Among 11 crystals that contain zirconium, I'm looking for one whose band gap comes to 3.9 eV, within 0.2 eV. Method: PBE in CP2K 2026.2, one candidate per run. Before these calculations, the structures had been relaxed with PBEsol. The candidates, with their mean atomic mass, which is known already:

\begin{tabular}{lr}
\hline
candidate & mean atomic mass (u) \\
\hline
Ba8ZrHfO12 (R-3) & 70.9 \\
ZrHfNb2N4 (Pmm2) & 63.9 \\
ZrSi4GeO12 (C222) & 26.0 \\
ZrSiPb2O6 (P4mm) & 63.0 \\
Zr2HfTiO8 (I-42m) & 44.7 \\
Zr5VC4 (P-3m1) & 55.5 \\
MgSc2ZrO6 (P2\_1/c) & 30.1 \\
ZrV (CsCl type) & 71.1 \\
Ba3SrZr2Nb2O12 (I4mm) & 53.0 \\
Zr3CN2 (P-3m1) & 52.3 \\
Zr2HfSi3N8 (P1) & 39.8 \\
\hline
\end{tabular}

For crystals that contain zirconium, previous results show the band gap is mostly smaller where the mean atomic mass is higher. We use this to pick the next candidate.

Zr3CN2 goes first and comes out at 0.0 eV.

Too low. Going to a lower mean atomic mass, I picked ZrSi4GeO12 (26.0 u), which gives 4.7 eV.

The last two results, joined by a straight line, point to a mean atomic mass of about 30.5 u. Among the candidates left, MgSc2ZrO6 is nearest, with 30.1 u, and gives 3.8 eV.

This crystal fits the target of 3.9 eV. The search ends here.